We want to find the biaxial strain in the (0001) plane at which HoB2 (P6/mmm) has a strain normal to the plane of 0.9 %, within 0.1 %. The runs are done with PBE, using the unnamed code. It is worth stating the constraint explicitly: the only settings available for runs are -2, -1, +1 and +2 %.

We begin at +1 % and obtain -0.4 %.

The value so far is too low. Since a crystal that is stretched in a plane usually gets thinner across it, the next setting should lie on the side this indicates, and so we take -1 %, which gives 0.4 %.

From a linear estimate based on the last two runs, the target should lie near -2.2 %. The run at -2 %, as close as the settings allow, gives 0.9 %.

That lies within the tolerance of the target, so the search ends here.